At which biaxial strain in the (010) plane does the density of WMoN2 (Pmc2_1) reach 13.058 g/cm³, within 0.020 g/cm³? Calculations with WC in SIESTA answer this. Results can be obtained at -2.4, -1.6, -0.8 and 0 % only.

The search starts at 0 %. The result is 12.742 g/cm³. So far the value is too low. It is known that stretching a crystal usually lowers its density. This points to −1.6 % as the next setting. The result is 12.960 g/cm³. Joined by a straight line, the last two runs reach the target at about −2.32 %. So the next run is at −2.4 %, the nearest setting available. It gives 13.065 g/cm³. This is within the tolerance of the target. The search ends with three runs in total.